Target: an ionisation energy of 4.680 eV, with a tolerance of 0.060 eV, from a pool of 11 films that contain selenium. We calculate candidates one by one with LDA in SIESTA. Before these calculations, the structures had been relaxed with PBEsol.

We already have the band gap for all candidates from earlier calculations. Here they are.

```
candidate           crystal structure                    film  band gap (eV)
Sn4PbSe5(100)                  I4/mmm                   8.5 Å          0.687
MgCdSe2(11-20)                   P3m1                   6.4 Å          2.247
Zn2Cd3Se2S3(11-20)                R3m                   4.1 Å          2.410
ZnCd3Se2S2(010)                    Cm                   6.2 Å          2.125
GeSnTeSe(11-20)                   R3m                   4.2 Å          0.834
HfTiSe4(110)                 I4_1/amd                  12.5 Å          0.718
ZnCdSeS(11-20)                   P3m1                   4.0 Å          2.804
Zr3Se2O4(100)                       –  8 Å, Se at the surface          1.786
Sn5Se4S(11-20)                   R-3m                   4.2 Å          1.159
Hg4TeSeS2(010)                     Cm                   4.3 Å          1.629
Pb5SeS4(11-20)                   R-3m                   8.4 Å          1.122
```

Among films that contain selenium, a larger band gap has mostly gone with a higher ionisation energy in earlier results. That guides which candidate we try.

The first candidate is Zn2Cd3Se2S3(11-20), and its ionisation energy comes out as 6.192 eV. Since that is too high, we choose GeSnTeSe(11-20), with a smaller band gap of 0.834 eV, and obtain 4.858 eV. Too high, which points to a smaller band gap. Sn4PbSe5(100), at 0.687 eV, gives 4.713 eV. That is close enough to 4.680 eV. This crystal is the answer, and the search took three runs.